Which of these 9 films with (010) faces has an ionisation energy of 3.9 eV, within 0.1 eV? I calculate the ionisation energy one candidate at a time, with PBEsol in the unnamed plane-wave code. Each candidate's mean nearest-neighbour distance, taken from earlier calculations, is shown below.

<table>
<tr><th>candidate</th><th>crystal structure</th><th>film</th><th>mean nearest-neighbour distance (Å)</th></tr>
<tr><td>LaTaO4(010)</td><td>P2/c</td><td>11.3 Å</td><td>1.98</td></tr>
<tr><td>SrCa4O5(010)</td><td>C2/m</td><td>3.4 Å</td><td>2.15</td></tr>
<tr><td>Ba2SrS3(010)</td><td>Immm</td><td>9.3 Å</td><td>3.04</td></tr>
<tr><td>ScAl2InO6(010)</td><td>P2_1/c</td><td>7.7 Å</td><td>1.81</td></tr>
<tr><td>Hg3SeS2(010)</td><td>Cm</td><td>12.6 Å</td><td>2.51</td></tr>
<tr><td>Sc5Al5In10P4N16(010)</td><td>–</td><td>8 Å, P at the surface</td><td>2.02</td></tr>
<tr><td>HgP4(010)</td><td>P2_1/c</td><td>15.6 Å</td><td>2.26</td></tr>
<tr><td>RbTlTe(010)</td><td>Pnma</td><td>7.7 Å</td><td>3.21</td></tr>
<tr><td>Y2ScInN4(010)</td><td>C2/m</td><td>6.7 Å</td><td>2.14</td></tr>
</table>

Previous results for films with (010) faces link mean nearest-neighbour distance and ionisation energy. Those with a larger mean nearest-neighbour distance mostly have a lower ionisation energy, and I choose on that basis.

I begin with ScAl2InO6(010) and get an ionisation energy of 6.3 eV. That is above the target. Next is Ba2SrS3(010), with a larger mean nearest-neighbour distance of 3.04 Å. Result: 4.3 eV. Too high. Moving to a larger mean nearest-neighbour distance, the next choice is RbTlTe(010) (3.21 Å), which yields 3.9 eV. So this is the one, and I stop here.